**Finding a crystal with a specified minimum direct gap among crystals of space group R-3m**

This search looks for a minimum direct gap of 3.97 eV, within 0.10 eV, among 12 crystals of space group R-3m. Each candidate is calculated in turn with LDA in Quantum ESPRESSO 7.5. The geometries come from an earlier relaxation with PBEsol. The following table gives the known mean atomic mass for all candidates.

\begin{tabular}{lr}
\hline
candidate & mean atomic mass (u) \\
\hline
KScO2 & 29.0 \\
Pb2TeSe & 155.2 \\
K4BeAs2 & 45.0 \\
CsKH2 & 43.5 \\
Ba2IN & 103.9 \\
SrCN2 & 31.9 \\
CsNaH2 & 39.5 \\
YTlSe2 & 112.8 \\
LiGaO2 & 27.2 \\
YSc2In2N5 & 47.8 \\
K4BeSb2 & 58.4 \\
GaAlN2 & 31.2 \\
\hline
\end{tabular}

Previous results on crystals of space group R-3m indicate that the minimum direct gap is mostly smaller where the mean atomic mass is higher. The search relies on this trend. K4BeAs2 is calculated first. The result is 0.82 eV. This falls short of the target. The next candidate has a lower mean atomic mass. We choose LiGaO2, with 27.2 u, which yields 4.20 eV. The last two results define a straight line. It meets the target at a mean atomic mass of roughly 28.4 u. We take KScO2 (29.0 u), the nearest candidate left, and obtain 4.01 eV. This crystal is therefore the one sought, and the search ends.